## Which strain along [010] under uniaxial stress gives SiGe5N8 (Pm) the wanted minimum direct gap

The question is at which strain along [010] under uniaxial stress the minimum direct gap of SiGe5N8 (Pm) reaches 2.17 eV, within 0.01 eV. I answered it with BLYP+D3 calculations in SIESTA. All geometries come from an earlier relaxation with PBE. We can run the calculations at 0, +0.75, +1.5 and +2.25 % and at no other setting.

Starting at +0.75 %, the result is 2.21 eV.

That is too high, and one run does not show which way to go, so the second run is at +1.5 %. It gives 2.17 eV.

The value is acceptably close to 2.17 eV, so no further runs are needed.